The question was at which share of I replaced by Br the maximum atomic spin moment of CrI3 (single layer) came to 2.954 μB, within 0.005 μB. This was answered by vdW-DF2 calculations in SIESTA. The crystal structures had been relaxed with PBEsol before these calculations. Settings available for the runs: 0, 16.7, 66.7, 83.3 and 100 %. Nothing in between could be run.

The series began at 16.7 %, with a result of 2.943 μB. Too low. With only one point the direction was not known, so a second run followed at 83.3 %, giving 2.877 μB.

A linear estimate placed the target at about 6 %. The run was made at 0 % instead, as the nearest possible setting, and gave 2.956 μB. That met the target within the tolerance. The search was closed after three runs.